Tuning the density of LaS (rock salt) by pressure

Calculations with PBE, done in GPAW, are used to find the pressure at which the density of LaS (rock salt) comes to 5.64 g/cm³, within a tolerance of 0.01 g/cm³. For reference, the available settings are 0, 1, 2 and 3 GPa, and no others.

The search starts at 0 GPa, with a result of 5.58 g/cm³. A value that is too low calls for a change of setting, and pressure raises the density. The next choice is 1 GPa, with a result of 5.65 g/cm³. That is close enough to the target of 5.64 g/cm³, and the search stops here. Between the runs made, 5.64 g/cm³ is reached at about 0.86 GPa, according to an interpolation.